At which strain along [110] under uniaxial stress does the uniaxial stress of ZnIn2O4 (spinel) reach −1.849 GPa, within 0.300 GPa? We answer this with PBEsol calculations in VASP. Only the settings -2, -1, +1 and +2 % can be used.

First run: +1 %, giving 1.629 GPa. The value so far is too high. Since more stretching needs more tensile stress, the next setting is −1 %. It gives −1.680 GPa. This lies within the tolerance. The search stops here, after two runs.